I sought the biaxial strain in the (0001) plane at which the band gap of MgZn3O4 (P3m1) reaches 1.466 eV within 0.004 eV, using RPBE calculations in SIESTA. I took the crystal structures from earlier relaxations performed with PBEsol. Calculations can be carried out only at the following settings: -3.6, -2.4, -1.2 and 0 %.

The initial calculation at -1.2 % resulted in 1.446 eV. The result is too low, but one point cannot show the direction of change, so I added a run at -2.4 %. This gave 1.421 eV. From a linear estimate through the last two points, the target should lie at roughly -0.2 %. I chose 0 % as the nearest available setting, which gave 1.466 eV. With this value inside the tolerance, I stopped the search after three runs in total.